# Among crystals that contain zirconium, a crystal with the wanted volume per atom

This section searches 11 crystals that contain zirconium for one whose volume per atom is 20.2 Å³, within 0.4 Å³. Each candidate is calculated in turn with r2SCAN in VASP 6.6.1.

The candidates are listed below together with their known mean atomic masses.

```
candidate	mean atomic mass (u)
ZrHf2TiN4 (C2/m)	69
Zr3Hf3AlGe (R-3)	114
Zr2TiMoN4 (I-4m2)	48
ZrP2 (Pnma)	51
ZrFe2Sn (Heusler)	80
Zr2Ge3Pb4C3 (P3m1)	105
CaZrNi2Sb2 (R3m)	82
Zr2Hf3N5 (Immm)	79
ZrTaInC (P-6m2)	100
Zr2Si3C5 (P3m1)	33
Zr3HfO8 (C222)	48
```

Since earlier results for crystals that contain zirconium show a higher mean atomic mass mostly going with a larger volume per atom, the mean atomic mass is used to guide the choice.

The search starts with ZrHf2TiN4, which gives a volume per atom of 11.2 Å³. The result lies below the target. The next candidate therefore has a higher mean atomic mass: Zr3Hf3AlGe, at 114 u, which gives 20.5 Å³. With this, the search has found the crystal it was looking for after two runs.